### Search across crystals of space group Cmcm that contain carbon for a given volume per atom

The aim is to find, among 12 crystals of space group Cmcm that contain carbon, one with a volume per atom of 16.2 Å³ within 0.4 Å³. Candidates are calculated one by one using PBE in the unnamed code.

For all candidates, the mean atomic mass is available in advance:

| candidate | mean atomic mass (u) |
|---|---|
| Si2C | 23 |
| H6C2SO2 | 9 |
| Mg2C | 20 |
| SiCN | 18 |
| Si3C | 24 |
| BaScC2 | 52 |
| C | 12 |
| BeC | 11 |
| CaC | 26 |
| TiC2 | 24 |
| MgC | 18 |
| SiC | 20 |

Among crystals of space group Cmcm that contain carbon, a higher mean atomic mass has mostly gone with a larger volume per atom in earlier results. The search uses this to decide which candidate to try.

For the first candidate, TiC2, the result is 8.2 Å³. Too low. The next choice is BaScC2, whose mean atomic mass of 52 u is higher, and it yields 19.7 Å³. As the value exceeds the target, a crystal with a lower mean atomic mass is chosen next. This is CaC, at 26 u, and the result is 16.4 Å³. This is the crystal the search was looking for, so it ends here.